Which value of the pressure brings Cu3AsSe3S (R3m) to the wanted density

The question was what pressure brings the density of Cu3AsSe3S (R3m) to 5.900 g/cm³, give or take 0.010 g/cm³. I searched for the answer with LDA in VASP. Of all the settings, only 0, 1, 2 and 4 GPa are open to me for runs.

I began with 0 GPa, which gave 5.638 g/cm³. The value so far was too low. Since pressure raises the density, I knew which side to go to, and the next run at 2 GPa gave 5.769 g/cm³. From a linear estimate based on the last two results, the target should lie near 4.0 GPa. I ran the closest available setting, 4 GPa, and got 5.894 g/cm³. This meets the target of 5.900 g/cm³ within the tolerance, and I ended the search after three runs.